The question is which of 12 crystals of space group R-3m has a formation energy of -2.6073 eV/atom, within 0.0900 eV/atom. Candidates were calculated one after another with MACE-MPA-0 using MACE 0.3.16.

Earlier calculations have provided the mean nearest-neighbour distance for each candidate. These values are given below.

```json
[
  {"candidate": "InCd2Ag4Pd", "mean nearest-neighbour distance (Å)": 2.8564},
  {"candidate": "CrMoB4", "mean nearest-neighbour distance (Å)": 1.9083},
  {"candidate": "Mg3ZnGe2O8", "mean nearest-neighbour distance (Å)": 1.8934},
  {"candidate": "MnFeCo3Ni3", "mean nearest-neighbour distance (Å)": 2.5179},
  {"candidate": "MgCuO2", "mean nearest-neighbour distance (Å)": 2.1208},
  {"candidate": "Zr2Ti3N5", "mean nearest-neighbour distance (Å)": 2.1728},
  {"candidate": "Ti3Zn2O8", "mean nearest-neighbour distance (Å)": 1.9710},
  {"candidate": "KLi6BiO6", "mean nearest-neighbour distance (Å)": 2.0712},
  {"candidate": "Ta5Nb", "mean nearest-neighbour distance (Å)": 2.8472},
  {"candidate": "Hg2AsBr", "mean nearest-neighbour distance (Å)": 2.9131},
  {"candidate": "Ta5Nb3C8", "mean nearest-neighbour distance (Å)": 2.2337},
  {"candidate": "Mo2N", "mean nearest-neighbour distance (Å)": 2.1571}
]
```

For crystals of space group R-3m, earlier results indicate that the formation energy is mostly higher where the mean nearest-neighbour distance is larger. This was taken into account when the candidates were chosen.

The calculation for Hg2AsBr, taken first, gave -0.0843 eV/atom. Too high a result led to the choice of a crystal with a smaller mean nearest-neighbour distance, namely Ti3Zn2O8 (1.9710 Å), which yielded -2.6278 eV/atom. The result matches the target of -2.6073 eV/atom, and the search among the crystals was ended.